For Ni2Cu3 (R-3m), I want the share of Ni replaced by Pt that puts the lattice parameter a at 2.54 Å, within 0.01 Å. The runs use PET-OMat-S in UPET 0.3.1. I could only run the calculations at 0, 7.14, 12.5 and 25 %.

Starting at 7.14 %, I get 2.52 Å. As the value is too low and one run leaves the direction open, my second run is at 12.5 %, with 2.54 Å. This falls within the tolerance, so I ended the search.